**Searching crystals of space group Imm2 for a given maximum zone-centre phonon frequency without LO shift**

Which of 11 crystals of space group Imm2 has a maximum zone-centre phonon frequency without LO shift of 594 cm⁻¹, within 20 cm⁻¹? I worked through them one at a time with PET-MAD-S 1.6 calculations in UPET.

The table below lists the volume per atom of every candidate, as known from earlier calculations.

| candidate | volume per atom (Å³) |
|---|---|
| AlIn2SbN2 | 18.8 |
| AlGaInSb3 | 31.1 |
| AlIn2SbAs2 | 28.6 |
| In2Sb2Te3Se3 | 28.5 |
| Al3SbAsP | 24.1 |
| TiMoN2 | 9.8 |
| CuAuSn2 | 20.9 |
| Zn3Cd2Te4Se | 29.8 |
| Al3AsPN | 17.2 |
| Al2GaAs3 | 22.9 |
| Ga3In2Sb5 | 31.3 |

In earlier results for crystals of space group Imm2, the ones with a larger volume per atom mostly had a lower maximum zone-centre phonon frequency without LO shift, which is what I used here.

1. First I calculated Al2GaAs3 and got 356 cm⁻¹.
2. To bring the value up, TiMoN2 is chosen for its smaller volume per atom (9.8 Å³). Result: 593 cm⁻¹.

This is the one, and the search ends here.